**The share of Co replaced by Cu at which Co (fcc) reaches a desired lattice parameter a**

At which share of Co replaced by Cu does the lattice parameter a of Co (fcc) reach 3.518 Å, within 0.006 Å? Calculations with PBE in VASP answer this. Each candidate setting must come from this list: 0, 25, 75 and 100 %.

Starting at 25 %, we get 3.550 Å.

We are above the target but cannot yet tell which way to move, so the next run uses 0 % and returns 3.517 Å. This result lies close enough to the target of 3.518 Å, and the search ends after two runs.